**Matching a target mean nearest-neighbour distance within a set of crystals of space group Pnnm**

The 12 candidates are crystals of space group Pnnm, and the aim is a mean nearest-neighbour distance of 2.530 Å within 0.030 Å. Calculations use WC in SIESTA 5.4.2, one candidate per run. The candidates, with their known mean atomic mass:

```
candidate  mean atomic mass (u)
CrB4                       19.0
CuAgSn2                   102.2
InS                        73.4
NiCuSn2                    89.9
FeSe2                      71.3
Zr2CN                      52.1
CoCuSn2                    90.0
RuB4                       28.9
WSb2                      142.5
NiAs2                      69.5
OsAs2                     113.4
CoAs2                      69.6
```

Earlier results for crystals of space group Pnnm show that those with a higher mean atomic mass mostly have a larger mean nearest-neighbour distance. This was used to guide the choice.

First candidate: WSb2. Result: 2.754 Å. Since the last value exceeds the target, a candidate with a lower mean atomic mass is chosen. CuAgSn2 (102.2 u) gives 2.682 Å. The value lies above the target. A lower mean atomic mass is therefore sought, and NiCuSn2, at 89.9 u, gives 2.563 Å. Too high. Next comes InS, whose mean atomic mass is lower (73.4 u). Result: 2.547 Å. With this, a crystal matching the target of 2.530 Å is identified. The search ends here.